**Search for the share of As replaced by P that gives LiAsSe2 (C2/m) a target mean nearest-neighbour distance**

At which share of As replaced by P does LiAsSe2 (C2/m) have a mean nearest-neighbour distance of 2.49 Å? A deviation of up to 0.01 Å is accepted. The search uses PBEsol calculations run in VASP. Calculations can be performed at 0, 25, 50, 75 and 100 % and at no other setting.

The search starts at 75 %. The result is 2.40 Å. The value falls short of the target. One result does not fix the direction. A second run at 25 % yields 2.45 Å. The last change helped but fell short. The next setting, 0 %, lies further in the same direction. It gives 2.49 Å. This value is within the tolerance around the target of 2.49 Å. The search is complete after three runs.